Among 10 crystals of space group P3m1, I looked for one with a volume per atom of 19.82 Å³, give or take 0.30 Å³. Each candidate was calculated separately with PBE+D3(BJ) in VASP.

For each candidate, the mean atomic mass is already available:

\begin{tabular}{lr}
\hline
candidate & mean atomic mass (u) \\
\hline
NbPBr & 68 \\
Nb2TeS3 & 68 \\
AgAuBr2 & 116 \\
Nb3WTeSe7 & 95 \\
In4Te2SeS & 103 \\
CuAu2Br2Cl & 109 \\
AuSbPBr & 107 \\
Al8Te2Se3S3 & 50 \\
ZnIn6SiN8 & 56 \\
NbTeS & 84 \\
\hline
\end{tabular}

What helps here is that, in earlier results for crystals of space group P3m1, a higher mean atomic mass has mostly come with a larger volume per atom. So the mean atomic mass can guide which one to check. The first calculation is for AuSbPBr. It gives 25.33 Å³. That's above the target. Next is NbTeS, whose mean atomic mass is lower at 84 u, and it gives 21.84 Å³. Since the result is above the target, I picked a crystal with a lower mean atomic mass, NbPBr with 68 u, and got 20.03 Å³. This one meets the target of 19.82 Å³, so the search ends here after three runs.